Using r2SCAN+rVV10 in VASP, we search for the biaxial strain in the (001) plane at which the band gap of LaAlO3 (cubic perovskite) comes to 3.835 eV, allowing a deviation of 0.020 eV. The calculations cover only the settings 0, +0.8, +1.6 and +2.4 %.

A first calculation at 0 % returns 3.997 eV. With the first run at the outermost setting and its value too high, all remaining settings lie on a single side. The calculation therefore continues with +0.8 %, which yields 3.836 eV. With this value inside the tolerance, the search stops. It takes two runs in all.